# Finding the biaxial strain in the (0001) plane that gives ScGaN2 (P3m1) the required longitudinal speed of sound

To find the biaxial strain in the (0001) plane that gives ScGaN2 (P3m1) a longitudinal speed of sound of 7.175 km/s (within 0.020 km/s), we ran a series of PBEsol calculations in Quantum ESPRESSO 7.5. Only the settings -3, -1.5, 0, +1.5 and +3 % can be used here, so any value in between has to be judged from these runs.

The first run, at 0 %, gives 7.110 km/s. That is too low, and a single run does not tell us which way to move. A second run at +1.5 % gives 6.905 km/s. The last change took us further from the target. Running instead at -3 %, on the opposite side, gives 7.281 km/s. A straight line through the last two runs reaches the target at about -1.7 %. The nearest available setting is -1.5 %, which gives 7.229 km/s. This search finds no acceptable setting. The results for the adjacent settings -1.5 % and 0 % lie on either side of 7.175 km/s, and both fall outside the tolerance. -1.5 % is closer, with 7.229 km/s. By linear interpolation, the target corresponds to roughly -0.8 %.

For reference, every run is collected in the following table in the order it was carried out.

\begin{tabular}{lr}
\hline
strain (\%) & longitudinal speed of sound (km/s) \\
\hline
0 & 7.110 \\
1.5 & 6.905 \\
-3 & 7.281 \\
-1.5 & 7.229 \\
\hline
\end{tabular}